Finding a target minimum optical phonon frequency within crystals of space group P3m1

Which of 10 crystals of space group P3m1 has a minimum optical phonon frequency of 121 cm⁻¹, within 2 cm⁻¹? The minimum optical phonon frequency is calculated for one candidate at a time with PET-OMAD-S in UPET. For each candidate, the bulk modulus from earlier calculations is given in the table below.

\begin{tabular}{lr}
\hline
candidate & bulk modulus (GPa) \\
\hline
Ta2WSi3C6 & 213.57 \\
Cd2HgTeS2 & 51.13 \\
HgCdSe2 & 50.58 \\
ZrSi3Ge3C & 92.90 \\
Mg3Pb3SeS5 & 61.55 \\
Ge9Sn4C3 & 73.42 \\
AlGaBiAs & 50.20 \\
TiNb2CN2 & 279.90 \\
Ga2In3AsN6 & 136.28 \\
LaYS3 & 64.39 \\
\hline
\end{tabular}

Among crystals of space group P3m1, a higher bulk modulus has mostly gone together with a higher minimum optical phonon frequency in earlier results, and the choice of candidates is guided by this.

The search begins with HgCdSe2. Its minimum optical phonon frequency is 24 cm⁻¹. With the result below the target, we continue with TiNb2CN2, whose bulk modulus is higher at 279.90 GPa. It gives 121 cm⁻¹. With this result, the crystal sought has been found, after two runs in total.